**Finding the pressure that gives SrCaTiSnO6 (Pmmm) a target minimum direct gap**

Using PBEsol in VASP 6.6.1, the pressure was adjusted from run to run to bring the minimum direct gap of SrCaTiSnO6 (Pmmm) to 3.042 eV, within 0.009 eV. The available settings are limited to 0, 2.5, 5, 7.5 and 10 GPa.

Starting at 5 GPa, the value obtained is 3.136 eV. The value is above the target. With only one point the direction is unclear, so 7.5 GPa is tried next, giving 3.181 eV. Drawing a straight line through the last two results puts the target near -0.2 GPa. At 0 GPa, the nearest setting available, the value is 3.039 eV. As this is close enough to the target of 3.042 eV, no further runs were needed.